At what strain along [110] under uniaxial stress does the volume per atom of Mn2FeNi (P4/mmm) reach 11.744 Å³, within 0.005 Å³? We answer this with PBE calculations in VASP 6.6.1. We can carry out calculations at -2.25, -1.5, -0.75 and 0 %, and at no other settings.

A first calculation at 0 % yields 11.816 Å³.
The value so far is too high. Since stretching a crystal usually gives it more volume, the next run uses -0.75 %, which gives 11.778 Å³.
A straight line through the last two runs reaches the target at about -1.42 %. The nearest available setting is -1.5 %, which gives 11.741 Å³.
Close enough to 11.744 Å³, so the search is complete.